The question addressed was at which biaxial strain in the (11-20) plane the volume per atom of GeSn2Te3 (P-3m1) attains 29.66 Å³, within 0.08 Å³. It was answered by r2SCAN calculations performed with the unnamed code. Runs are available at -2, -1, 0, +1 and +2 % only.

The first run, at 0 %, gave 30.49 Å³. So far the result is too high. It is known that stretching a crystal usually gives it more volume. Accordingly, −1 % is chosen as the next setting, and 30.06 Å³ is obtained. The last two results, joined by a straight line, place the target at about −1.9 %. At −2 %, the nearest setting available, 29.71 Å³ was obtained. The tolerance is met, and the search is concluded with three runs in total.